Screening of crystals that contain sulfur for a target formation energy

It is to be found which of 11 crystals that contain sulfur reaches a formation energy of −0.5766 eV/atom to within 0.0300 eV/atom. For this, PET-MAD-S 1.6+D3(BJ) calculations in UPET are run on one candidate at a time. Each candidate is listed below with its mean atomic mass, which was known beforehand.

```json
[
  {"candidate": "Zn2Cd2SeS3 (R3m)", "mean atomic mass (u)": 66},
  {"candidate": "Zn2GeS4 (I-42m)", "mean atomic mass (u)": 47},
  {"candidate": "Cd3Hg2Se2S3 (R3m)", "mean atomic mass (u)": 99},
  {"candidate": "Mg4Se3S (Pm)", "mean atomic mass (u)": 46},
  {"candidate": "Bi2Sb2Se3S3 (Cm)", "mean atomic mass (u)": 99},
  {"candidate": "Zn2Cd3Te3S2 (R3m)", "mean atomic mass (u)": 91},
  {"candidate": "Zn3SeS2 (R3)", "mean atomic mass (u)": 57},
  {"candidate": "As2SeSI2 (Pmn2_1)", "mean atomic mass (u)": 86},
  {"candidate": "Mg2Zn2TeS3 (Pmm2)", "mean atomic mass (u)": 50},
  {"candidate": "In4TeS3 (Pm)", "mean atomic mass (u)": 85},
  {"candidate": "Zn2GeSnS6 (R3)", "mean atomic mass (u)": 51}
]
```

For crystals that contain sulfur, it is known from earlier results that a higher mean atomic mass mostly goes with a higher formation energy. Candidates are chosen with this in mind.

A first calculation was made for In4TeS3, giving −0.6475 eV/atom. To bring the result up, a candidate with a higher mean atomic mass is needed. The next calculation is for Zn2Cd3Te3S2, with a mean atomic mass of 91 u, and gives −0.6246 eV/atom. The value is too low. The search moves to a higher mean atomic mass. For Cd3Hg2Se2S3, with 99 u, the result is −0.5835 eV/atom. The target of −0.5766 eV/atom is met by this crystal, so the search is ended here.